For TiSnPb2O6 (I4mm), which strain along [100] under uniaxial stress gives a uniaxial stress of 3.8 GPa, within 0.4 GPa? I find out by running SevenNet-l3i5 calculations in SevenNet 0.13.0. You can choose among -2, -1, +1 and +2 %, since these are the settings at which runs can be done.

My first run, at -2 %, gives -3.9 GPa. The value so far is too low. Since more stretching needs more tensile stress, I know which side to search on, and I try +1 % next. It gives 1.9 GPa. According to a linear estimate from the last two runs, about +2.0 % should hit the target. The nearest available choice is +2 %. It yields 3.7 GPa. That is close enough to 3.8 GPa, and the search ends.

For reference, I collect every run from the steps above in the following table, in the order in which they were made.

| strain (%) | uniaxial stress (GPa) |
|---|---|
| -2 | -3.9 |
| 1 | 1.9 |
| 2 | 3.7 |